This search looked among 12 films with (110) faces that contain palladium for one with a net spin moment per atom of 0.82 μB, within 0.05 μB. Candidates were calculated one after another using PBEsol in GPAW.

Before the search, the density of states near the Fermi level of each candidate was already known from earlier calculations:

```json
[
  {"candidate": "FeCoPd(110)", "crystal structure": "I4mm", "film": "3.9 Å", "DOS within 0.2 eV of the Fermi level (states/eV per atom)": 1.16},
  {"candidate": "Co5Pd(110)", "crystal structure": "P4/mmm", "film": "7.2 Å", "DOS within 0.2 eV of the Fermi level (states/eV per atom)": 1.21},
  {"candidate": "Ni3Pd(110)", "crystal structure": "Pmmm", "film": "6.2 Å", "DOS within 0.2 eV of the Fermi level (states/eV per atom)": 1.78},
  {"candidate": "Mn2CoPd(110)", "crystal structure": "P4/mmm", "film": "6.2 Å", "DOS within 0.2 eV of the Fermi level (states/eV per atom)": 1.00},
  {"candidate": "MnCoNiPd(110)", "crystal structure": "Pmm2", "film": "8.5 Å", "DOS within 0.2 eV of the Fermi level (states/eV per atom)": 0.98},
  {"candidate": "CoNiPd2(110)", "crystal structure": "Pmmm", "film": "8.5 Å", "DOS within 0.2 eV of the Fermi level (states/eV per atom)": 1.41},
  {"candidate": "Co3Pd(110)", "crystal structure": "Pmmm", "film": "8.3 Å", "DOS within 0.2 eV of the Fermi level (states/eV per atom)": 0.99},
  {"candidate": "Co4CuPd(110)", "crystal structure": "–", "film": "7 Å, Cu at the surface", "DOS within 0.2 eV of the Fermi level (states/eV per atom)": 0.93},
  {"candidate": "FePdRh2(110)", "crystal structure": "–", "film": "8 Å, Fe at the surface", "DOS within 0.2 eV of the Fermi level (states/eV per atom)": 1.37},
  {"candidate": "MnPd(110)", "crystal structure": "CsCl type", "film": "13.0 Å", "DOS within 0.2 eV of the Fermi level (states/eV per atom)": 0.51},
  {"candidate": "Mn2PdPt(110)", "crystal structure": "Pmmm", "film": "4.4 Å", "DOS within 0.2 eV of the Fermi level (states/eV per atom)": 0.47},
  {"candidate": "Co2Pd(110)", "crystal structure": "–", "film": "7 Å, Pd at the surface", "DOS within 0.2 eV of the Fermi level (states/eV per atom)": 1.08}
]
```

For films with (110) faces that contain palladium, earlier results indicated that the net spin moment per atom is mostly smaller where the density of states near the Fermi level is higher. This was used to pick candidates.

The search began with MnCoNiPd(110), whose net spin moment per atom came out as 1.61 μB. Being too high, this pointed to a crystal with a higher density of states near the Fermi level. The choice was CoNiPd2(110), with 1.41 states/eV per atom, and it gave 0.85 μB. This crystal met the target of 0.82 μB and was therefore the one sought.